The biaxial strain in the (0001) plane at which the density of states at the Fermi level of ZrHfSe4 (R-3m) reaches 0.315 states/eV per atom, within 0.004 states/eV per atom, is sought. It is determined by calculations with PBEsol in the unnamed code. Only the settings -1, -0.5, 0, +0.5 and +1 % can be used for runs.

Starting at 0 %, the calculation yields 0.331 states/eV per atom.
Too high a value is obtained, and with one run alone the direction cannot be judged. A second run at -1 % gives 0.381 states/eV per atom.
A straight line through the last two runs reaches the target at about +0.32 %. The nearest available setting, +0.5 %, gives 0.312 states/eV per atom.
The target of 0.315 states/eV per atom is thus reached within the tolerance, and the search ends here.